The aim was to find the biaxial strain in the (001) plane at which the strain normal to the plane of ZrHfO4 (Pmmn) reached -0.271 %, within 0.060 %. This was determined by calculations with PET-OMAD-S in UPET. The available settings were limited to -1.5, -0.75, +0.75 and +1.5 %, and no runs were made at other values.

A first calculation at -0.75 % yielded 0.320 %. The result up to this point was too high. Because a crystal that is stretched in a plane usually gets thinner across it, the setting was changed to +1.5 %. This gave -0.601 %. The straight line through the two most recent results crossed the target near +0.69 %. At +0.75 %, the nearest available setting, the result was -0.304 %. This was within the tolerance, and the search ended.